**The mean nearest-neighbour distance of crystals that contain copper and the search for a target value**

Here, 14 crystals that contain copper are candidates. One of them should have a mean nearest-neighbour distance of 2.15 Å, within 0.03 Å. The candidates are calculated one by one with r2SCAN+rVV10, using the unnamed code. The mean atomic mass is already known for each candidate. It is listed below.

\begin{tabular}{lrr}
\hline
candidate & structure & mean atomic mass (u) \\
\hline
Ni3CuO4 & Fmmm & 38.0 \\
CuC6 & P6/mmm & 19.4 \\
HfCuN2 & I4\_1/amd & 67.5 \\
Ti2CuW & P4/mmm & 85.8 \\
Al3NiCuRh & Amm2 & 51.0 \\
Cu4SiGeSn2O12 & R3 & 39.2 \\
InCuPd2 & P4/mmm & 97.8 \\
Cu4W & I4/m & 87.6 \\
ScIn2Cu3O6 & C2/m & 46.8 \\
Sr2CuO3 & Immm & 47.8 \\
TiAlNiCu & F-43m & 49.3 \\
Nb4Cu2O11 & C2/m & 39.7 \\
NaY2CuS4 & Cmcm & 49.1 \\
InCu & R-3m & 89.2 \\
\hline
\end{tabular}

Among crystals that contain copper, a higher mean atomic mass has mostly been found together with a larger mean nearest-neighbour distance. The choice of candidates is guided by this.

The first candidate is ScIn2Cu3O6. Its mean nearest-neighbour distance comes out as 1.91 Å. The value is too low. The next candidate, HfCuN2, has a higher mean atomic mass (67.5 u). For it, 2.13 Å is obtained. This crystal meets the requirement. The search is finished after two runs.